Matching a required density within a set of crystals of space group C222

Among 13 crystals of space group C222, I look for a density of 3.58 g/cm³ within 0.20 g/cm³. Each candidate is calculated in turn with LDA in VASP. I use the known mean atomic mass of the candidates, given below, to guide the search.

```
candidate     mean atomic mass (u)
CdHg2Se3                     125.1
NbW2Si6                       69.9
HfSi2O6                       36.7
NbSi4Ge6Sn                    63.3
Ta2NbSi6                      69.3
Al3Ga3Sb4As2                  77.2
Nb8CN5                        58.9
TiSn3O8                       44.3
Si2SnO6                       30.1
Lu2FeNi3B4C2                  54.1
Mg3Ag5                        76.5
ZrGe2O6                       36.9
Ge2SnO6                       40.0
```

Since earlier results for crystals of space group C222 mostly pair a higher mean atomic mass with a higher density, I use the mean atomic mass to pick which candidate to try.

I start with Mg3Ag5, whose density comes out as 7.64 g/cm³. The result exceeds the target. I therefore choose Si2SnO6, whose mean atomic mass is lower at 30.1 u, and obtain 3.13 g/cm³. From a linear estimate based on the last two results, I expect the target near a mean atomic mass of 34.7 u. The nearest remaining candidate is HfSi2O6, at 36.7 u, which yields 3.66 g/cm³. This crystal matches the target of 3.58 g/cm³ within the tolerance, so it is the one I was looking for. The search took three runs.